**Finding the share of Se replaced by Te that gives BeSe (zinc blende) a target volume per atom**

At which share of Se replaced by Te does the volume per atom of BeSe (zinc blende) reach 22.66 Å³, within 0.30 Å³? You answer this with PET-OMat-S calculations in UPET. You can run the calculation only at 0, 16.7, 50, 83.3 and 100 %.

You start at 0 % and obtain 17.37 Å³.

Since the first run sits at an end of the available range and falls short of the target, the search continues on the one side that is left. The next run uses 16.7 % and gives 18.21 Å³.

That step helps but falls short, so you go on to 83.3 %, which yields 21.79 Å³.

From a linear estimate, the target lies at about 99 %. You run the nearest setting, 100 %, which gives 22.75 Å³.

That meets the target within the tolerance. The search ends here, after four runs.

The following table gathers the runs described above, in the order in which they ran.

\begin{tabular}{lr}
\hline
share replaced (\%) & volume per atom (Å³) \\
\hline
0 & 17.37 \\
16.7 & 18.21 \\
83.3 & 21.79 \\
100 & 22.75 \\
\hline
\end{tabular}